For MnGaCo2 (Heusler), the pressure giving a density of 8.785 g/cm³ within 0.030 g/cm³ is located with PBE calculations in GPAW 26.7.0. Runs are restricted to 0, 4, 8 and 12 GPa, and no other settings can be used.

A first run is made at 0 GPa, giving 8.557 g/cm³.
It is known that pressure raises the density. With the current value too low, 8 GPa was therefore chosen next, and 8.883 g/cm³ was obtained.
A straight line through the last two runs reaches the target at about 5.6 GPa. The nearest available setting is 4 GPa, which gives 8.726 g/cm³.
The search ends without a match. The results for 4 GPa and 8 GPa, which are adjacent settings, bracket 8.785 g/cm³, yet both fall outside the tolerance. 4 GPa comes closest, at 8.726 g/cm³. Linear interpolation places the target at roughly 5.5 GPa.